The target is a density of states near the Fermi level of 0.52 states/eV per atom, with a tolerance of 0.01 states/eV per atom. There are 8 crystals of space group I4/mmm to choose from. We calculate them one at a time, with PBE+D3 in CP2K 2026.2.

For each candidate, the volume per atom has been calculated before. These values are collected below.

| candidate | volume per atom (Å³) |
|---|---|
| Al2Ga | 16.5 |
| CsO2 | 25.0 |
| Bi4Sb | 30.5 |
| In | 26.7 |
| CaN2 | 12.8 |
| Sn | 27.8 |
| GaIn2 | 24.0 |
| BaAl4 | 23.2 |

Earlier work on crystals of space group I4/mmm gives us a hint. If the volume per atom is larger, the density of states near the Fermi level is mostly higher as well. We follow this hint when choosing.

First we calculate In. The result is 0.45 states/eV per atom. The target is higher than this. We move to a crystal with a larger volume per atom. That is Sn, at 27.8 Å³. The result is 0.52 states/eV per atom. This is the crystal we were looking for. The search stops here.